The maximum zone-centre phonon frequency without LO shift of BaSrTi2O6 (Amm2) is to be brought to 684.7 cm⁻¹, within 7.0 cm⁻¹, by choosing the biaxial strain in the (001) plane. The calculations use the unnamed code with PBEsol. Calculations can be done at -2.4, -1.2, 0, +1.2 and +2.4 % and at no other setting.

The first run, at −1.2 %, gives 754.5 cm⁻¹.

Too high as it stands, the result leaves the direction open, so a second run is made at −2.4 %, giving 791.2 cm⁻¹.

The last two runs, joined by a straight line, point to about +1.1 %. At +1.2 %, the nearest setting available, the result is 682.4 cm⁻¹.

This agrees with 684.7 cm⁻¹ to within the tolerance, and the search is complete.